## Mean nearest-neighbour distance of Zr (hcp) as a function of strain along [0001] under uniaxial stress

For Zr (hcp), the strain along [0001] under uniaxial stress is sought at which the mean nearest-neighbour distance equals 3.1938 Å, within 0.0010 Å. Calculations with PBE, carried out in GPAW, provide the answer. It should be understood that results can be obtained solely at -0.5, 0, +0.5 and +1 %.

Starting at 0 %, one obtains 3.1848 Å.

The value obtained so far is too low. Since stretching a crystal usually moves its atoms apart, the next run is made at +0.5 %, which gives 3.1935 Å.

It agrees with the target of 3.1938 Å within the tolerance, which concludes the search.